**Biaxial strain in the (110) plane and the volume per atom of GaBi (zinc blende)**

The task for GaBi (zinc blende) is to find the biaxial strain in the (110) plane that brings its volume per atom to 31.64 Å³, within 0.07 Å³, using PET-MAD-S 1.6 calculations in UPET. We can run at -3, -2, -1 and 0 %, with nothing in between.

A first run is made at 0 % and gives 32.09 Å³. Because stretching a crystal usually gives it more volume, a value that is too high means stepping toward −2 %. Result: 31.19 Å³. The target should fall at about −1.0 %, going by a straight line through the last two runs. −1 % is the nearest available choice and gives 31.66 Å³. This meets the tolerance. Search finished.